The question was at which pressure the change in volume per atom of In3Cu5O4 (Cm) reaches −5.76 %, within 0.30 %. We answered it with MACE-MPA-0 calculations in MACE. Runs were only possible at 1.5, 3, 4.5 and 6 GPa.

Starting at 3 GPa, we obtained −4.22 %. The value was above the target. Since the direction was not yet known, we tried 1.5 GPa next and got −2.28 %.

A straight line through the last two runs reached the target at about 4.2 GPa. The nearest available setting was 4.5 GPa, which gave −5.94 %. It lay within the tolerance, and the search stopped there.